Screening crystals of space group P3m1 that contain phosphorus for a crystal with a given band gap

The aim is to find which of 8 crystals of space group P3m1 that contain phosphorus has a band gap of 1.180 eV within 0.040 eV. Calculations with PBE+D3 in GPAW treat the candidates one after the other. The crystal structures come from a prior relaxation with PBEsol. The table below lists the mean atomic mass, which we know in advance for all candidates.

| candidate | mean atomic mass (u) |
|---|---|
| GaInP2 | 61.6 |
| AlGaInP3 | 50.7 |
| In4AsP3 | 78.4 |
| Al4Ga4AsP7 | 42.4 |
| GaInBP3 | 48.0 |
| GaIn2P3 | 65.4 |
| AlGa2SbP2 | 58.4 |
| Al3AsP2 | 36.3 |

The choice of candidates follows a trend seen in earlier results for crystals of space group P3m1 that contain phosphorus. In these, a higher mean atomic mass usually comes with a smaller band gap.

For GaInBP3, the first candidate, the calculation gives 0.220 eV. To bring the value up, we move to Al3AsP2, which has a lower mean atomic mass (36.3 u). Its result is 1.337 eV. A straight line through the last two results puts the target at a mean atomic mass of about 37.9 u. Of the remaining candidates, Al4Ga4AsP7 comes closest (42.4 u) and gives 1.181 eV. This crystal is therefore the one we look for, and the search ends.